Goal: among 10 crystals that contain palladium, find one with a longitudinal speed of sound of 4.595 km/s within 0.060 km/s. Each candidate is calculated in turn with EAM using LAMMPS 22 Jul 2025.

From earlier calculations, each candidate has a known volume per atom:

| candidate | volume per atom (Å³) |
|---|---|
| Fe7PdPt8 (Cmmm) | 13.09 |
| Ni2PdPt (Pmm2) | 12.74 |
| Ni2Pd (C2/c) | 12.41 |
| Ta8Pd (I4/mmm) | 17.94 |
| AgAuPd2 (Pmm2) | 15.80 |
| Ag6AuPd (P4/mmm) | 16.58 |
| NiPd (Fd-3m) | 13.21 |
| Fe8Co7Pd (P4/mmm) | 11.58 |
| Co3Ni2Pd (P3m1) | 11.84 |
| Fe9CoPdPt (Pm) | 11.78 |

Guiding the choice is a trend from earlier results for crystals that contain palladium: those with a larger volume per atom mostly have a lower longitudinal speed of sound.

A first calculation, for Fe8Co7Pd, returns 5.574 km/s.

Too high. Turning to a larger volume per atom, the next candidate is AgAuPd2 (15.80 Å³), which gives 3.983 km/s.

Since the result falls short of the target, NiPd follows, with a smaller volume per atom of 13.21 Å³, and yields 4.610 km/s.

With a result matching 4.595 km/s, this crystal is the one looked for. It took three runs.